Among 13 crystals that contain barium, one with an elastic constant C11 of 306 GPa, within 10 GPa, is sought. Calculations with MACE-MPA-0 in MACE 0.3.16 are run one candidate at a time. The table below shows the formation energy for each candidate. The values come from earlier calculations.

```
candidate   structure  formation energy (eV/atom)
BaCdPt          P-6m2                     -0.5737
BaSrZrGeO6      F-43m                     -2.8755
Ba2HfTe4       I4/mmm                     -1.3308
BaHfSO2        P4/mmm                     -2.8469
Ba4TeSe3        Pm-3m                     -1.9644
Ba2TaGaO6      P4/mmm                     -2.8227
Ba2InOsO6       Fm-3m                     -2.0564
Ba2NbGaO6      P4/mmm                     -2.7127
Ba3ZrNb2O9     P4/mmm                     -3.0578
BaCaTi2O6       Fm-3m                     -3.2099
BaSrZrTiO6      F-43m                     -3.3069
Ba2Mg          I4/mcm                      0.0106
CsBaI2Cl       P4/mmm                     -2.0026
```

Among crystals that contain barium, a higher formation energy mostly goes with a lower elastic constant C11. This follows from earlier results and guides the search. Ba2TaGaO6 is the first candidate. It gives 275 GPa. The value falls short of the target. Ba3ZrNb2O9, whose formation energy is lower at -3.0578 eV/atom, is calculated next. It gives 288 GPa. This is too low, so the next candidate has a lower formation energy: BaCaTi2O6, with -3.2099 eV/atom. It gives 308 GPa. The result is close enough to the target of 306 GPa. This crystal is the answer, found after three runs.